### Locating the strain along [0001] under uniaxial stress that yields the required transverse strain in Cs2O (R-3m)

The aim is to find the strain along [0001] under uniaxial stress at which the transverse strain of Cs2O (R-3m) reaches 0.025 %, to within 0.005 %. This is determined from calculations with PBE in VASP 6.6.1. Results can only be obtained for -2, -1, +1 and +2 %.

Starting at +2 %, the result is -0.083 %. At this stage the result is too low. It is known that a crystal that is stretched in one direction usually shrinks across it, so the search moved to -1 %, which gave 0.008 %. The last two runs, joined by a straight line, reach the target at approximately -1.6 %. The next run is therefore at -2 %, which gives 0.026 %. This meets the target within the tolerance, so the search is complete after three runs.